For Si3GeC4 (R3m), I look for the pressure that brings the change in volume per atom to -2.904 %, with a tolerance of 0.300 %. Each run is a PBEsol calculation in CP2K 2026.2. For this question, I am limited to 5, 10, 15 and 20 GPa.

I begin at 20 GPa, which gives -9.580 %.

My first run used a setting at the end of the range, and its value came out too low. Only settings on one side remain, so I try 10 GPa next, which gives -5.374 %.

If I draw a straight line through the last two results, it meets the target near 4.1 GPa. I run the closest available setting, 5 GPa, and obtain -2.884 %.

That meets the tolerance, and the search is complete.